To answer at which biaxial strain in the (001) plane the volume per atom of ZrHf2TiN4 (P2/m) reaches 11.208 Å³ within 0.030 Å³, runs with PET-OMat-S in UPET 0.3.1 are carried out. Within this work, runs are possible at -2, -1, 0, +1 and +2 % and at no other settings.

With 0 % as the first setting, the result is 11.355 Å³.

It is known that stretching a crystal usually gives it more volume. With the present value too high, the next run therefore uses −2 %, which yields 11.096 Å³.

The last two runs, joined by a straight line, place the target at about −1.1 %. At −1 %, the nearest setting to that, the result is 11.227 Å³.

Since this result is close enough to the target of 11.208 Å³, the search ends.